Finding the biaxial strain in the (0001) plane that gives AlN (wurtzite) a set minimum direct gap

Find, with HSE06@PBE in GPAW, the biaxial strain in the (0001) plane that gives AlN (wurtzite) a minimum direct gap of 5.75 eV within 0.03 eV. The crystal structures were relaxed beforehand with r2SCAN. The calculations can be run at -0.75, 0, +0.75 and +1.5 % and at no other setting.

At 0 %: 5.60 eV. Too low, and one run shows no direction, so a second run follows at +0.75 %: 5.44 eV. A linear estimate puts the target at about -0.70 %, so -0.75 % is next and gives 5.77 eV. This matches 5.75 eV within the tolerance. The search ends after three runs.